### Identifying a crystal with a given ionisation energy among films that contain nitrogen

We search 15 films that contain nitrogen for one with an ionisation energy of 5.86 eV to within 0.10 eV. Candidates are calculated one after another using PBE0@PBE in GPAW. The geometries were taken from a preceding relaxation with PBE.

As a starting point, the table below gives the band gap of each candidate, taken from earlier calculations.

```
candidate,crystal structure,film,band gap (eV)
Ta3N5(001),Cmcm,15.5 Å,3.0
Ge15P2N18(0001),–,"8 Å, P at the surface",2.8
Sr2NF(11-20),R-3m,7.6 Å,2.1
Si2N2O(010),Cmc2_1,8.3 Å,5.2
Ge2SnN4(010),P2_1/m,6.4 Å,2.2
SrMg2N2(11-20),P-3m1,7.3 Å,2.3
Al2InN3(11-20),P3m1,9.8 Å,2.8
AlGa5N6(10-10),P31m,9.6 Å,3.9
AlGa2P2N(010),Cm,5.5 Å,2.3
Si3N4(0001),P6_3/m,4.4 Å,3.4
LaNO4(110),I4_1/amd,10.0 Å,6.1
InN(11-20),–,"7 Å, In at the surface",1.7
Si2CN4(100),Aea2,13.8 Å,5.9
Al2GaB3P3N3(10-10),P31m,9.6 Å,3.0
ZnSiN2(11-20),R3m,9.2 Å,3.2
```

The choice of the next candidate follows a tendency seen in earlier results for films that contain nitrogen, where a larger band gap mostly goes with a higher ionisation energy.

The search begins with Si2N2O(010). Its ionisation energy is 7.87 eV.

Since the result is too high, the next candidate should have a smaller band gap. We choose Ta3N5(001), with 3.0 eV, and obtain 5.82 eV.

For Ta3N5(001) we obtain 5.82 eV, which meets the target after two runs.